### Finding the pressure that gives KLaSn2O6 (P4/mmm) the wanted band gap

Let's find, for KLaSn2O6 (P4/mmm), the pressure at which the band gap is 2.35 eV, allowing 0.04 eV either way. The calculations are done with r2SCAN in GPAW 26.7.0. Our options for the calculation are 0, 2.5, 5, 7.5 and 10 GPa. Any answer has to be one of these.

Our first run is at 10 GPa, and it returns 2.99 eV. Look at where we started: an end of the range, and the value was already too high. Only one direction is left, so we go to 5 GPa, which gives 2.65 eV. From a linear estimate based on the last two runs, the target should be near 0.6 GPa, so the next run is at 0 GPa, the nearest available, giving 2.28 eV. So the target lies between the results at 0 GPa and 5 GPa, and we try 2.5 GPa, in between. That gives 2.47 eV. So the search ends without a hit. 0 GPa and 2.5 GPa are neighbours, and 2.35 eV falls between their results, but neither is within the tolerance. The closer one is 0 GPa, at 2.28 eV. A straight line between the two reaches 2.35 eV at about 0.9 GPa.

To keep track, the table below lists every run in the order we made them.

```
pressure (GPa),band gap (eV)
10,2.99
5,2.65
0,2.28
2.5,2.47
```